The search covered 9 crystals of space group Cmmm that contain fluorine, and the aim was a minimum direct gap of 2.3 eV, within 0.2 eV. The minimum direct gap was obtained for each candidate in turn with r2SCAN in VASP. All structures used here had first been relaxed with PBEsol.

The mean atomic mass of each candidate was already known and is listed in the following table.

```
candidate	mean atomic mass (u)
K2BiSbF12	40
CaZnF4	30
K2YTe2F	74
AgBiF4	65
Sc2BiF9	39
KAl2TlF8	37
Li2YTe2F	63
AgSbF4	51
YSc2F9	29
```

In choosing among the candidates, use was made of earlier results for crystals of space group Cmmm that contain fluorine: those with a higher mean atomic mass had mostly shown a smaller minimum direct gap. Starting with Li2YTe2F, the calculation gave 1.3 eV. This was too low, so a crystal with a lower mean atomic mass was taken next: AgSbF4, whose mean atomic mass was 51 u. It gave 1.9 eV. By a linear estimate through the last two results, the target lay at a mean atomic mass of about 43 u. Of those not yet calculated, K2BiSbF12, at 40 u, came closest. It gave 3.7 eV. After three runs, the search was brought to a close with no crystal found. The results gathered up to that point, read according to the guiding rule, placed the mean atomic mass of the sought crystal between 40 u and 51 u. No remaining candidate had a value in that interval, and the closest result had been 1.9 eV for AgSbF4.